# Selecting from crystals that contain carbon by Young's modulus

For 12 crystals that contain carbon, PET-OMat-S calculations in UPET 0.3.1 determine the Young's modulus one crystal at a time until one matches 442 GPa within 10 GPa. The following table lists the volume per atom for each candidate, taken from earlier calculations.

```
candidate   structure  volume per atom (Å³)
Ge4C            I-4m2                18.513
Nb3W3C5            Cm                11.833
Hf4CN2           Cccm                13.573
Si4GeSn3C8        R3m                12.855
Zr2Hf2CN3        R-3m                12.151
ZrTiC2           Pmmn                11.679
V5CN4            I4/m                 8.823
HfTaNbC3         Imm2                11.678
Sc6Cr2CN        Fm-3m                17.974
Hf2TaSiC2        P3m1                14.013
VSnPbC           P3m1                21.364
CrC         rock salt                 8.424
```

This trend holds for crystals that contain carbon in earlier results: as the volume per atom gets larger, the Young's modulus mostly gets lower. It guides which candidate comes next.

The search begins with Si4GeSn3C8, which gives 295 GPa. Too low, so we choose CrC, whose volume per atom is smaller at 8.424 Å³. Its result is 443 GPa. This is the crystal the search looks for, so the search stops.